### Identifying a crystal with a specified band gap among crystals of two elements

The aim was to find which of 8 crystals of two elements has a band gap of 2.7 eV, within 0.1 eV. Candidates were calculated one after another using rSCAN in VASP 6.6.1. All structures were first relaxed with LDA, a method other than the one used here.

The mean atomic mass of each candidate is already known and is listed below.

```
candidate  structure  mean atomic mass (u)
Ru5Si3          Pbam                 73.70
ScN        rock salt                 29.48
SiGe3         P6_3mc                 61.49
SrSi2       I4_1/amd                 47.93
ZrO2          rutile                 41.07
HfN        rock salt                 96.25
Ge3C          P6_3mc                 57.48
SiC         wurtzite                 20.05
```

Among crystals of two elements, a higher mean atomic mass mostly goes with a smaller band gap, according to earlier results. We use this to guide the search.

The first candidate was ScN, with a band gap of 0.2 eV. The last result fell short of the target. We therefore moved to a lower mean atomic mass and calculated SiC (20.05 u), obtaining 2.7 eV. It is therefore the crystal that was looked for. The search required two runs.